This section finds the strain along [0001] under uniaxial stress that gives MoP (WC type) a volume per atom of 13.96 Å³. The tolerance is 0.01 Å³. LDA calculations in VASP are used. Calculations can be done at -2.4, -1.6, -0.8 and 0 % only.

We start at 0 %. The result is 14.00 Å³. The current result is too high. It is known that stretching a crystal usually gives it more volume. This points to -0.8 %, which gives 13.96 Å³. The target is met within the tolerance, and the search is complete.